We run VASP with PBE on Mn3CdTe4 (P-3m1) and change the pressure until the maximum atomic spin moment lands on 3.938 μB, within 0.010 μB. The runs are limited to 0, 1.5, 3, 4.5 and 6 GPa, and nothing in between.

We begin with 0 GPa, which gives 4.116 μB. Starting at an end of the range, we get a value that is too high. That leaves one direction to search in. 1.5 GPa comes next and gives 4.070 μB. We take a linear estimate through the last two runs: about 5.8 GPa. The nearest available setting, 6 GPa, gives 3.904 μB. A straight line through the last two runs hits the target at about 5.1 GPa. The nearest setting we can use is 4.5 GPa, and it gives 3.967 μB. Between 4.5 GPa and 6 GPa there is no other setting, and the target of 3.938 μB lies between their results. Neither is within the tolerance, so we report the closer one, 4.5 GPa, with 3.967 μB. Linear interpolation puts the target at about 5.2 GPa.